Crystals that contain aluminium screened for mean nearest-neighbour distance

Among 15 crystals that contain aluminium, one with a mean nearest-neighbour distance of 2.51 Å (tolerance 0.03 Å) is sought. Each candidate is calculated in turn at the LDA level in CP2K. The following table lists the candidates with their mean atomic masses, which are known beforehand.

```
candidate      structure  mean atomic mass (u)
AlCu2Sn3            Fmm2                 85.03
ScAlCu2O4           P2/m                 32.88
AlGa2Cu3S6          C2/m                 45.79
Al5GaAs3P3          Pmm2                 43.53
Sc3AlN4             Pmmm                 27.23
Al4AsP3             P3m1                 34.47
AlInCu2O4           P2/m                 41.61
Al2GaP3             P3m1                 36.10
AlB3P4              Imm2                 22.91
Al2In2BiP3            Pm                 73.19
AlB3As2N2           Imm2                 29.66
AlGa2In3As6           Cm                 80.03
AlAgO2          P6_3/mmc                 41.71
AlP          zinc blende                 28.98
AlGa3SbN3           P3m1                 49.99
```

The selection uses a trend from earlier results for crystals that contain aluminium: where the mean atomic mass is higher, the mean nearest-neighbour distance is mostly larger.

For AlGa3SbN3, the first candidate, the calculated mean nearest-neighbour distance is 2.01 Å. Below target. Next is AlCu2Sn3, with a higher mean atomic mass (85.03 u). Result: 2.71 Å. A linear estimate from the last two results gives a mean atomic mass of roughly 75.02 u. The closest remaining candidate is Al2In2BiP3 (73.19 u), with a result of 2.47 Å. Fitting a straight line to the last two points, the target corresponds to a mean atomic mass near 75.16 u. AlGa2In3As6, at 80.03 u, is the nearest candidate left and yields 2.49 Å. This meets the target of 2.51 Å, so the search ends with this crystal after four runs.